Selection among crystals that contain copper by density

This section searches 14 crystals that contain copper for a density of 8.842 g/cm³ within 0.400 g/cm³, calculating one candidate at a time with EAM in LAMMPS.

The table below gives the known mean atomic mass of every candidate.

| candidate | structure | mean atomic mass (u) |
|---|---|---|
| CoCu2Ag3 | P4mm | 84.94 |
| Ti4CoNiCu2 | P2_1/m | 54.52 |
| CoNi5Cu2 | Pm | 59.94 |
| CoCuPt2 | R3m | 128.16 |
| AlCu | WC type | 45.26 |
| CoCu2Pt | P4mm | 95.28 |
| Ni3Cu | R-3m | 59.91 |
| CoCuAg2 | R3m | 84.55 |
| CuAuPd | P2/c | 122.31 |
| Co2Cu2Pt | R3m | 88.01 |
| Co3Cu3Pt2 | P4mm | 94.70 |
| CuPt2 | I4/mmm | 151.24 |
| Ta3Cu2 | P-3m1 | 133.99 |
| Al4Cu | R-3m | 34.29 |

For crystals that contain copper, previous calculations indicate that the density is mostly higher where the mean atomic mass is higher. The candidates are selected on this basis.

Co3Cu3Pt2 is calculated first and gives 13.266 g/cm³.

The result exceeds the target. The next candidate is therefore Ti4CoNiCu2, whose mean atomic mass is lower at 54.52 u. Its result is 6.231 g/cm³.

A straight line through the two latest results reaches the target at a mean atomic mass near 69.43 u. With 59.94 u, CoNi5Cu2 is the nearest remaining candidate and gives 8.938 g/cm³.

This is the crystal that was looked for, and the search stops here.